# Setting pressure to reach a chosen change in volume per atom in ZrPtAs2Cl2 (P2/m)

This brief records a search for the pressure that brings the change in volume per atom of ZrPtAs2Cl2 (P2/m) to -3.90 %, to within 0.40 %, using PBE+D3(BJ) as implemented in VASP 6.6.1. Only the settings 1.5, 3, 4.5 and 6 GPa are accessible to the calculations.

The run at 6 GPa returns -11.37 %. An extreme setting was used for the first run, and the resulting value fell short of the target. The remaining settings all lie on one side of it. Of these, 3 GPa came next and gave -6.57 %.

From the last two runs, a linear estimate puts the target at approximately 1.3 GPa. The nearest setting that can be used is 1.5 GPa, which gives -3.66 %. This lies within the tolerance, and the search ends here.